The biaxial strain in the (001) plane at which the density of GaIn3As2P2 (Cm) attains 5.086 g/cm³, to within 0.020 g/cm³, is to be determined. For this purpose, calculations are carried out with PBEsol using Quantum ESPRESSO. The settings open to calculation are restricted to 0, +1.5, +3 and +4.5 %.

A first calculation is made at +1.5 %, giving 5.049 g/cm³. Because the current result is too low and stretching a crystal usually lowers its density, the search proceeds to 0 %. The value found there is 5.133 g/cm³. Although the results for the neighbouring settings 0 % and +1.5 % lie on either side of the target of 5.086 g/cm³, both fall outside the tolerance. The best available result is therefore that for +1.5 %, namely 5.049 g/cm³. If the result is assumed to vary linearly between 0 % and +1.5 %, the target corresponds to about +0.8 %.